Screening of crystals that contain hafnium by band gap

Search over 14 crystals that contain hafnium. Target band gap: 4.83 eV within 0.20 eV. Each candidate is a separate PW91 calculation in VASP. Relaxation of the structures preceded these runs and used PBE. The table lists the mean atomic mass of all candidates, known beforehand.

```json
[
  {"candidate": "HfNbO4 (Pmmn)", "mean atomic mass (u)": 56},
  {"candidate": "HfGeO4 (I4_1/a)", "mean atomic mass (u)": 53},
  {"candidate": "HfSi2GeO8 (P-1)", "mean atomic mass (u)": 36},
  {"candidate": "HfNbC2 (R-3m)", "mean atomic mass (u)": 74},
  {"candidate": "HfSiC2 (R3m)", "mean atomic mass (u)": 58},
  {"candidate": "HfSiO4 (I4_1/a)", "mean atomic mass (u)": 45},
  {"candidate": "ZrHfO4 (Cmmm)", "mean atomic mass (u)": 56},
  {"candidate": "Hf2SiGeO8 (P-1)", "mean atomic mass (u)": 49},
  {"candidate": "HfO2 (P2_1/c)", "mean atomic mass (u)": 70},
  {"candidate": "HfNbN2 (Pmmn)", "mean atomic mass (u)": 75},
  {"candidate": "HfTiSi2Ge2 (F222)", "mean atomic mass (u)": 71},
  {"candidate": "Sr2HfRuO6 (C2/m)", "mean atomic mass (u)": 55},
  {"candidate": "Zr2HfSiO8 (Amm2)", "mean atomic mass (u)": 43},
  {"candidate": "BaHfSiCl (R3m)", "mean atomic mass (u)": 95}
]
```

Among crystals that contain hafnium, a higher mean atomic mass mostly goes with a smaller band gap. This is known from earlier results. The search uses it to pick candidates.

ZrHfO4 is calculated first. It gives 3.61 eV. Too low. So the next pick has a lower mean atomic mass. HfSiO4, with 45 u, gives 4.78 eV. Done. HfSiO4, with 4.78 eV. Total: two runs.